Among 11 crystals of space group I-4, which one reaches a bulk modulus of 66 GPa within 5 GPa? The bulk modulus is calculated for a single candidate at a time, using SevenNet-0 in SevenNet. From earlier calculations, the mean nearest-neighbour distance of each candidate is already known, and the table below lists these values.

```
candidate	mean nearest-neighbour distance (Å)
Mg2SiGeAs4	2.4590
YTaSiGeO8	1.7994
MgZnGaCuS4	2.3457
K2BaGeO4	2.1254
Cd2SiGeP4	2.3604
LuYV2O8	1.8548
BaSrCuWO6	2.1162
LiPbBO4	1.6514
Ti2SiGeO8	1.7778
Si9Sn	2.3834
AlIn4As5	2.5844
```

Previous results for crystals of space group I-4 point to a simple trend, in which those with a larger mean nearest-neighbour distance mostly have a lower bulk modulus. The choice of candidates follows this trend.

Mg2SiGeAs4 goes first, with a bulk modulus of 53 GPa. Since this falls short, the next candidate should have a smaller mean nearest-neighbour distance. We take Cd2SiGeP4, with 2.3604 Å, and get 63 GPa. With this result inside the tolerance, the search has found its crystal after two runs.